**The biaxial strain in the (001) plane that gives WB (I4_1/amd) a chosen strain normal to the plane**

The question here is at which biaxial strain in the (001) plane the strain normal to the plane of WB (I4_1/amd) reaches 0.800 %, within 0.200 %. It is answered with MACE-MPA-0 calculations in MACE. For this question the available runs cover -1.6, -0.8, +0.8 and +1.6 % only.

At +1.6 %, the starting point, the calculation yields -1.467 %. Given that a crystal that is stretched in a plane usually gets thinner across it, a result that is too low calls for a move toward -0.8 %. The run there gives 0.887 %. The result lies within the allowed deviation from the target, so the search ends after two runs.